This memo reports a search for the pressure at which GaBSbP (P3m1) has a lattice parameter c of 6.1910 Å, to within 0.0050 Å. All runs use PET-OMAD-S in UPET 0.3.1. Runs are available only at 0, 1.5, 3 and 6 GPa.

Starting at 1.5 GPa yields 6.2205 Å. So far the value is too high, and pressure usually shortens the lattice parameters. On that basis 3 GPa is next. Outcome: 6.1926 Å. This lies within tolerance of the target of 6.1910 Å, and the search ends after two runs.